Which of 11 point defects in crystals that contain boron has a substitution energy of -2.39 eV, within 0.10 eV? Candidates were calculated one after another with PET-OMat-S in UPET.

As a starting point, the following table gives the change in volume per atom of each candidate from earlier calculations.

```json
[
  {"candidate": "ThWB4", "crystal structure": "Cmmm", "defect": "Ba-doped, cell of 24 atoms", "change in volume (%)": 2.2},
  {"candidate": "Mn2AlB2", "crystal structure": "Cmmm", "defect": "Fe-doped, cell of 25 atoms", "change in volume (%)": 0.0},
  {"candidate": "LaB4C2", "crystal structure": "Amm2", "defect": "P-doped, cell of 28 atoms", "change in volume (%)": 4.5},
  {"candidate": "B2TeS2", "crystal structure": "I4_1md", "defect": "Sn-doped, cell of 30 atoms", "change in volume (%)": 6.7},
  {"candidate": "Fe2CoNi3B6", "crystal structure": "Amm2", "defect": "Cu-doped, cell of 24 atoms", "change in volume (%)": 0.7},
  {"candidate": "B3AsP2", "crystal structure": "Imm2", "defect": "S-doped, cell of 30 atoms", "change in volume (%)": -1.3},
  {"candidate": "InBP2", "crystal structure": "R3m", "defect": "Ti-doped, cell of 28 atoms", "change in volume (%)": -4.6},
  {"candidate": "RbMgBO3", "crystal structure": "P6_3/mmc", "defect": "Si-doped, cell of 36 atoms", "change in volume (%)": 3.5},
  {"candidate": "Mo3B2", "crystal structure": "P4/mbm", "defect": "Cr-doped, cell of 30 atoms", "change in volume (%)": -1.2},
  {"candidate": "ScB2", "crystal structure": "P6/mmm", "defect": "Ga-doped, cell of 24 atoms", "change in volume (%)": 5.2},
  {"candidate": "YNi2B2C", "crystal structure": "I4/mmm", "defect": "Ti-doped, cell of 30 atoms", "change in volume (%)": -2.4}
]
```

The choice of the next candidate was based on earlier results for point defects in crystals that contain boron, in which a larger change in volume per atom mostly accompanies a higher substitution energy. We began with P-doped LaB4C2, whose substitution energy comes out as 1.36 eV. Being too high, the value calls for a smaller change in volume per atom. For Ti-doped InBP2, with -4.6 %, the result is -2.45 eV. This crystal is therefore the one sought, and the search ended after two runs.